The question was which of 12 crystals of space group R3m had a Young's modulus of 35 GPa, within 3 GPa. It was answered by MACE-MPA-0 calculations in MACE 0.3.16, one candidate after another.

Before the search, the volume per atom of each candidate was already known from earlier calculations:

| candidate | volume per atom (Å³) |
|---|---|
| In2SbP | 31.20 |
| Ga2InB2Sb5 | 26.13 |
| GeS | 21.01 |
| RbLiTa2O6 | 13.18 |
| GdYO2 | 19.23 |
| Ge4SeS7 | 20.29 |
| Al2CuAg | 15.55 |
| CdHgTeS | 31.88 |
| MgZn4SeS4 | 21.54 |
| Zr2Hf2C3N | 12.62 |
| Si13Ge | 20.61 |
| Zn4CdS5 | 21.33 |

Among crystals of space group R3m, a larger volume per atom mostly went with a lower Young's modulus in earlier results, and the search made use of this.

Zr2Hf2C3N was taken as the first candidate. Its Young's modulus was 457 GPa. This was too high, so a crystal with a larger volume per atom came next: CdHgTeS, with a volume per atom of 31.88 Å³. It gave 35 GPa. The value was within the tolerance, so this crystal was taken as the result of the search.